**Setting the work function of Mo2TeSe2S (single layer) by varying the biaxial strain in its plane**

We search for the biaxial strain in its plane at which the work function of Mo2TeSe2S (single layer) equals 5.01 eV within 0.01 eV, using RPBE in GPAW. The structures used here come from an earlier relaxation with PBE. Runs can only be done at 0, +0.75, +1.5 and +3 %. Nothing in between is available.

A first run at 0 % gives a value of 4.81 eV.

Run 1 was at an end of the available range. The value was too low. The search continues on the one remaining side. Setting +0.75 % gives 4.87 eV.

Joining the last two results by a straight line gives about +2.50 % for the target. At +3 %, the nearest setting, the result is 5.01 eV.

This lies within the tolerance, and the search ends.